The question addressed here is which of 12 crystals of space group P4/mmm reaches a volume per atom of 11.8 Å³, allowing a deviation of 0.3 Å³. Candidates were calculated singly with PBE in GPAW 26.7.0. The known mean atomic masses of the candidates are as follows.

```
candidate  mean atomic mass (u)
Al2NiRh                   53.89
HfWSi2                   104.62
SrCuO2                    45.79
KScTi2O6                  27.58
InH2F                     33.96
Au2BrCl                  127.32
Sc2ZnSi                   45.84
Al2PtRh                   87.99
Ca2ZrTiO6                 31.52
KLaHf2Se6                100.88
WMoO6                     46.97
NiPt                     126.89
```

For crystals of space group P4/mmm, earlier results indicate that the volume per atom is mostly larger where the mean atomic mass is higher. The choice of candidates follows this tendency.

Starting with Au2BrCl, the result is 21.6 Å³. The next candidate is WMoO6, selected for its lower mean atomic mass of 46.97 u, since the previous value was too high. Its result is 13.9 Å³. As the result exceeds the target, the search moves to a lower mean atomic mass. The next candidate, Ca2ZrTiO6 (31.52 u), yields 13.0 Å³. The value lies above the target. KScTi2O6, whose mean atomic mass is lower at 27.58 u, is therefore calculated next and gives 11.6 Å³. This is the crystal that was looked for, and the search concludes after four runs.